Calculations with PBEsol in the unnamed plane-wave code are used to find the biaxial strain in the (100) plane that brings the mean nearest-neighbour distance of LaLuAl2O6 (I-42m) to 1.953 Å, within 0.003 Å. Calculations can be done at -2.4, -1.2, 0, +1.2 and +2.4 % and at no other setting.

The first run, at +2.4 %, gives 2.005 Å. It is known that stretching a crystal usually moves its atoms apart. With the current value too high, the search continues at 0 %, which yields 1.987 Å. Moving in the same direction, since the last step did not go far enough, the next run at -1.2 % yields 1.970 Å. The last two runs, joined by a straight line, point to about -2.4 %. At -2.4 %, the nearest setting available, the result is 1.954 Å. With this value the target of 1.953 Å is met, and no further run is needed.

The following table gives each of these runs in order of execution.

```
strain (%)	mean nearest-neighbour distance (Å)
2.4	2.005
0	1.987
-1.2	1.970
-2.4	1.954
```